Among 15 crystals of space group Cm, we looked for one with a minimum direct gap of 2.0 eV, within 0.2 eV. The minimum direct gap was calculated with G0W0@PBE in VASP 6.6.1, candidate by candidate. Before these calculations, the structures were relaxed with PBEsol.

Each candidate came with a known mean atomic mass, shown below.

| candidate | mean atomic mass (u) |
|---|---|
| Al3InSbAs3 | 67.8 |
| GaAlP2 | 39.7 |
| Y2HfGeO7 | 49.2 |
| Ga4SbAsP2 | 67.2 |
| Y2ZrHfO7 | 50.9 |
| B4PN3 | 14.5 |
| Sc2InBN4 | 33.9 |
| YGaInN3 | 52.6 |
| Al3GaP4 | 34.3 |
| Al4SbAsP2 | 45.8 |
| Al3Ga2InN6 | 34.9 |
| Al4SbAs3 | 56.8 |
| Ge3SnTe4 | 105.9 |
| Li4VInO6 | 24.1 |
| Ga3InP4 | 56.0 |

The choice followed earlier results for crystals of space group Cm. In these, the minimum direct gap was mostly smaller where the mean atomic mass was higher.

1. Y2ZrHfO7 was calculated first. The minimum direct gap was 5.9 eV.
2. That was too high. So a crystal with a higher mean atomic mass came next: Ge3SnTe4, with 105.9 u. It gave 0.4 eV.
3. That was too low. So a crystal with a lower mean atomic mass came next: Al3InSbAs3, with 67.8 u. It gave 1.5 eV.
4. The value fell short, so we moved to a lower mean atomic mass. Al4SbAs3, at 56.8 u, gave 1.8 eV.

This was the crystal we were looking for. The search stopped.